### Search for a given band gap in crystals that contain gallium

The search covers 11 crystals that contain gallium for a band gap of 0.24 eV, within 0.04 eV. Each candidate is run separately with rev-vdW-DF2 in VASP. Structures come from an earlier relaxation with PBEsol.

The table gives the known mean atomic mass for every candidate.

| candidate | structure | mean atomic mass (u) |
|---|---|---|
| ScGaBi2O6 | R-3 | 63 |
| Ga3AlAs4 | I-42m | 67 |
| AlGaSeS2 | Cm | 48 |
| TiGaSb | Fdd2 | 80 |
| YGaN2 | P3m1 | 47 |
| GaAs | zinc blende | 72 |
| Y2Ga3InN6 | P31m | 49 |
| AlGa | Cm | 48 |
| GaInGeTe4 | I-4m2 | 110 |
| Ga6Se7 | P2_1/m | 75 |
| Ga2GeTe4 | I-4m2 | 103 |

Among crystals that contain gallium, those whose mean atomic mass is higher have mostly shown a smaller band gap in earlier results. The search uses this as a guide.

First up is TiGaSb, at 0.00 eV.

To go up, the next choice is GaAs, whose mean atomic mass of 72 u is lower. It gives 0.25 eV.

This is the crystal that was wanted, and the search ends.